**Finding a crystal with a wanted formation energy among crystals of space group Pmm2**

Target: a formation energy of −0.531 eV/atom, within 0.080 eV/atom, among 16 crystals of space group Pmm2. Candidates are computed one by one using LDA in SIESTA.

Earlier calculations give the mean nearest-neighbour distance of each candidate:

```
candidate   mean nearest-neighbour distance (Å)
Sc2ZrNbAg4                                 2.85
BaHf2SnO6                                  2.15
ZrTi2TaSi8                                 2.50
Hf3Ti5Si8                                  2.59
ZrTi3V2N6                                  2.07
ZrTi2VSi8                                  2.48
HfTiCuBi3                                  2.87
WMo3Se8                                    2.52
ZrTi2NbSi8                                 2.50
MgPbI2O2                                   2.41
WMoSn2S8                                   2.42
CsTiSeO                                    2.27
PdPtTeS                                    2.39
TiMoN2                                     2.12
InCo3Au3Sn                                 2.49
InAg5                                      2.82
```

The choice is guided by earlier results for crystals of space group Pmm2: where the mean nearest-neighbour distance is larger, the formation energy is mostly higher.

We start with ZrTi2VSi8, which gives −0.628 eV/atom. Too low. Next is ZrTi2TaSi8, with the larger mean nearest-neighbour distance of 2.50 Å, giving −0.633 eV/atom. With ZrTi2TaSi8, the value went the wrong way, which shows that the mean nearest-neighbour distance is not the only factor. We go on. Since the value is too low, we pick WMo3Se8 with its larger mean nearest-neighbour distance (2.52 Å) and obtain −0.691 eV/atom. The result for WMo3Se8 moved away from the target, against the rule of thumb, so the mean nearest-neighbour distance is not all that counts. The search continues. Since the value is too low, we pick InAg5 with its larger mean nearest-neighbour distance (2.82 Å) and obtain −0.009 eV/atom. By a straight line through the last two results, the target lies at a mean nearest-neighbour distance of about 2.59 Å. The closest remaining crystal, Hf3Ti5Si8 (2.59 Å), gives −0.593 eV/atom. At −0.593 eV/atom, Hf3Ti5Si8 satisfies the target of −0.531 eV/atom after five runs.